The aim is to identify, among 12 crystals that contain antimony, one with a longitudinal speed of sound of 5.283 km/s (within 0.080 km/s), calculating candidates one after another with r2SCAN in VASP. Each candidate's mean nearest-neighbour distance has been obtained in earlier calculations. The values are summarised in the following table.

| candidate | structure | mean nearest-neighbour distance (Å) |
|---|---|---|
| In3AgSb2Te2 | P-4m2 | 2.813 |
| AlGa2Sb3 | C222_1 | 2.660 |
| In4Sb3P | P-4m2 | 2.748 |
| AlGaIn2Sb4 | Pmm2 | 2.719 |
| Cd2Si2SbAs3 | C2 | 2.464 |
| Al4Sb3P | P-43m | 2.523 |
| GaHgSbS | R3m | 2.476 |
| BaSbPO2 | P4/mmm | 2.389 |
| MnCo2Sb | Heusler | 2.587 |
| Al3SbAsP | Imm2 | 2.470 |
| AlB2Sb3 | Imm2 | 2.349 |
| GaInSbP | R3m | 2.485 |

In earlier results for crystals that contain antimony, a larger mean nearest-neighbour distance usually came with a lower longitudinal speed of sound. Candidates were selected with this in mind. The search opens with AlGaIn2Sb4, whose longitudinal speed of sound comes out at 4.045 km/s. Below target. Next is Al4Sb3P, chosen for its smaller mean nearest-neighbour distance (2.523 Å), with the result 5.327 km/s. The search thus ends with this crystal, which meets the target within the tolerance.